Finding the pressure that gives MnSe (rock salt) a target band gap

For MnSe (rock salt), the pressure is varied until the band gap reaches 0.297 eV within 0.010 eV. All runs use PBE in GPAW 26.7.0. Only the settings 0, 2, 4 and 6 GPa are supported for runs.

At 0 GPa, the first run yields 0.587 eV. With the first run at an end of the range and its value too high, only one direction is left to explore. The workflow continues with 2 GPa: 0.497 eV. The last two runs define a straight line that meets the target at about 6.4 GPa. The nearest possible setting, 6 GPa, yields 0.295 eV. The target of 0.297 eV is met within the tolerance after three runs.